The goal is to find the biaxial strain in the (0001) plane at which the mean nearest-neighbour distance for Ti5Al2C3 (R-3m) comes to 2.244 Å, within 0.001 Å. I ran PBE calculations in VASP 6.6.1 at several settings. We can only run at -3, -2, -1 and 0 %, which means the closest match among those is the best we can report.

First run: 0 %, giving 2.262 Å.
The value so far is too high. Since stretching a crystal usually moves its atoms apart, the next setting to try is -1 %, which gave 2.253 Å.
Drawing a straight line through the last two results puts the target at roughly -2.0 %. The closest available setting, -2 %, gives 2.244 Å.
That's within the tolerance, so the search is done.

Below is the full list of runs, in the same order as they were carried out.

| strain (%) | mean nearest-neighbour distance (Å) |
|---|---|
| 0 | 2.262 |
| -1 | 2.253 |
| -2 | 2.244 |